### Matching a required change in volume per atom within point defects in crystals that contain tellurium

Which of 11 point defects in crystals that contain tellurium has a change in volume per atom of 3.482 %, within 0.100 %? The change in volume per atom is calculated with SevenNet-0+D3(BJ) in SevenNet, one candidate at a time.

The table gives the distance to the site's neighbours of every candidate from earlier calculations.

```
candidate,crystal structure,defect,mean distance to neighbours (Å)
Ga2TeSe,R3m,"7.69% Cl, −1% biaxial strain in the (0001) plane",2.601
MgCd2HgTe4,Cm,25% Cu,2.574
W4TeS7,P3m1,"P-doped, cell of 36 atoms",2.443
MgCdTe2,R3m,"As-doped, +0.75% biaxial strain in the (0001) plane, cell of 28 atoms",2.578
Ga3InTe4,P3m1,"Bi-doped, cell of 32 atoms",2.865
MoTeSe,Pmma,"Bi-doped, cell of 24 atoms",2.913
WMoTe2SeS,Cm,"Ta-doped, cell of 24 atoms",2.660
Mo2Te2SeS,P3m1,25% Sb,2.761
Mg2Zn4Te3S3,P3m1,"P-doped, cell of 36 atoms",2.422
Hf4TeSe7,Pm,7.14% Bi,3.031
Bi6TeSe5,P3m1,"S-doped, cell of 36 atoms",2.761
```

Within point defects in crystals that contain tellurium, earlier results show distance to the site's neighbours and change in volume per atom mostly rising together, a larger distance to the site's neighbours with a larger change in volume per atom. This guides the search. First candidate: Ga2TeSe with 7.69% Cl. Its change in volume per atom comes out as 0.016 %. The value falls short of the target, so the next candidate has a larger distance to the site's neighbours. Bi-doped MoTeSe, at 2.913 Å, gives 3.431 %. This is within the tolerance, and the search stops at this crystal after two runs.